Calculations with PET-OMat-S in UPET were used to determine the pressure at which LiSbS2 (Pmmm) attains a mean nearest-neighbour distance of 2.3677 Å, within 0.0060 Å. Only the settings 0, 2, 4 and 8 GPa are accessible in the present set of runs.

Starting from 0 GPa, we obtain 2.4907 Å. At this stage the result was too high. It is known that pressure usually brings the atoms closer together, so 2 GPa was chosen next, giving 2.4511 Å. The linear estimate from the last two runs is about 6.2 GPa. Choosing the nearest setting, 8 GPa, gives 2.3659 Å. Since this result is within the tolerance, no further runs were needed. In total, the search took three runs.